The task is to find which of 15 crystals of three elements has an effective electron mass of 0.22 mₑ, give or take 0.03 mₑ. Each candidate is calculated in turn with rev-vdW-DF2, using Quantum ESPRESSO 7.5. Earlier calculations already provide the band gap of each candidate, as listed below.

```
candidate  structure  band gap (eV)
AlB3N4            Pm          2.740
WTeSe           Pnnm          0.790
Al3B5N8         Amm2          2.521
Bi4Te3S3         R3m          0.308
AlIn2Se3          P1          0.688
CaPbCl4       P4/nmm          3.047
Ge4SeS3           Pm          0.955
BaSnO2        P4/nmm          1.688
MgPb3O4         I4mm          2.152
GaBN2          P-62m          2.353
NaPO3            R3m          2.730
Sn3SO6          Cmcm          2.450
ZrHf2S6        P-3m1          0.792
SnBi4Te7       P-3m1          0.315
B6AsN5         P-6m2          0.298
```

Previous results for crystals of three elements point to a pattern. Those with a larger band gap tend to have a larger effective electron mass, and this pattern steers the search.

The first candidate is CaPbCl4, whose effective electron mass comes out at 0.62 mₑ.

The last result lies above the target, which calls for a smaller band gap. The candidate BaSnO2, at 1.688 eV, yields 0.87 mₑ.

Contrary to what the band gap suggested, BaSnO2 takes the result further from the target. The rule of thumb has its limits, and we carry on. To bring the value down toward the target, we take Bi4Te3S3, with a smaller band gap of 0.308 eV. Its result is 0.21 mₑ.

The target of 0.22 mₑ has now been reached closely enough, and this crystal ends the search after three runs.